The aim of this search is to find the shear strain between [1-100] and [0001] at which the mean nearest-neighbour distance of NaNO3 (R32) reaches 1.500 Å, within 0.001 Å. Each setting is checked by a calculation with PBE in VASP. The available settings are 0, +2.25, +4.5 and +6.75 %, and runs at any other setting are not possible.

The first run, at 0 %, gives 1.507 Å. With the starting setting at the edge of what is available and its result above the target, the search can only proceed in one direction. It moves to +4.5 %, where the calculation returns 1.500 Å. With this, the target of 1.500 Å is met within the tolerance, and no further runs are needed.